Sought: the biaxial strain in the (001) plane that gives Pb2SeS (P4/nmm) a mean nearest-neighbour distance of 2.9013 Å, within 0.0006 Å. All runs were made with LDA in CP2K. No settings other than -1, -0.5, 0, +0.5 and +1 % were considered in the calculations.

The value obtained in the first run, at 0 %, is 2.9034 Å. The next run used -1 %, which gave 2.8972 Å. This setting was chosen on the side indicated by physics, since stretching a crystal usually moves its atoms apart and the preceding value was too high. A straight line through the last two runs reaches the target at about -0.34 %. The nearest available setting is -0.5 %, which gives 2.9010 Å. The deviation from the target is within the tolerance. The search was therefore closed.

In the table below, the runs described above are given in chronological order.

```
strain (%)  mean nearest-neighbour distance (Å)
0                                        2.9034
-1                                       2.8972
-0.5                                     2.9010
```